In this protocol the band gap of 9 crystals that contain arsenic is calculated one crystal after the other with vdW-DF-C09 in SIESTA until one of them reaches 0.54 eV within 0.05 eV. The crystal structures were taken from an earlier relaxation with PBEsol. To guide the search, we use the mean atomic mass, which is known for each candidate and is shown below.

```
candidate   structure  mean atomic mass (u)
Al4AsP3            Pm                    34
Ga4InSb4As        R3m                    96
In2AsN         P4/mmm                    80
InAs        rock salt                    95
Li6SbAs          R-3m                    30
Ga5In3As8          Pm                    81
GaIn2As3         Cmcm                    87
Al3Ga2AsP4        R3m                    42
GaAs         wurtzite                    72
```

Earlier results for crystals that contain arsenic show that those with a higher mean atomic mass mostly have a smaller band gap, and this guides the choice of the next candidate.

1. The calculation for Ga4InSb4As, the first candidate, yields 0.00 eV.
2. This is too low, so the next candidate should have a lower mean atomic mass. We choose GaAs, whose mean atomic mass is 72 u, and obtain 0.37 eV.
3. Because the last result is too low, we move to Al3Ga2AsP4, whose mean atomic mass of 42 u is lower. The calculation yields 1.15 eV.

In total, three runs were carried out, and the search ends without locating the wanted crystal. From the trend in the results and the guiding rule, its mean atomic mass ought to lie between 42 u and 72 u, but the remaining candidates all fall outside this window. The nearest value found belongs to GaAs and amounts to 0.37 eV.